The task: find the share of Te replaced by Se that gives Cd2Pb3Te5 (C2/m) a lattice parameter b of 6.110 Å, within 0.010 Å. We calculate with SevenNet-0 in SevenNet. The runs exist for 0, 20, 60, 80 and 100 %, and for no other settings.

The first run, at 80 %, gives 6.134 Å.

The value is too high. One run does not show which way to go, so we try 60 %. It gives 6.165 Å.

We draw a straight line through the last two results. It hits the target near 95 %. We run at 100 %, the closest setting, and get 6.106 Å.

We are within the tolerance now, and the search stops after three runs.